Target volume per atom within crystals of two elements

Calculations with PBE in VASP 6.6.1, one candidate at a time, look for a volume per atom of 16.0 Å³ within 0.8 Å³ among 8 crystals of two elements.

Known mean atomic mass of each candidate:

| candidate | structure | mean atomic mass (u) |
|---|---|---|
| Bi3H2 | R-3m | 125.79 |
| ScSi8 | P6/mmm | 29.96 |
| Al4N3 | P1 | 21.42 |
| Zn2Br3 | P4/mbm | 74.09 |
| InCd2 | rutile | 113.21 |
| BeTe | P4_12_12 | 68.31 |
| TiB4 | P4/mmm | 18.22 |
| Tl2Pb | antifluorite | 205.32 |

Earlier results for crystals of two elements show that a higher mean atomic mass mostly goes with a larger volume per atom. This guides the choice of candidates.

Candidate 1 is Zn2Br3, with a volume per atom of 31.0 Å³.

The result is too high, which points to a lower mean atomic mass. The next candidate is therefore TiB4, with a mean atomic mass of 18.22 u, and it gives 8.5 Å³.

By a straight line through the last two results, the target lies near a mean atomic mass of 36.84 u. ScSi8, at 29.96 u, comes nearest and gives 17.6 Å³.

The last two results, joined linearly, point to a mean atomic mass of about 27.90 u. Of those left, Al4N3 is closest (21.42 u). Result 11.8 Å³.

The results and the search rule point to a mean atomic mass between 21.42 u and 29.96 u. No untried candidate falls inside that range, so the search stops here. The closest was ScSi8, at 17.6 Å³.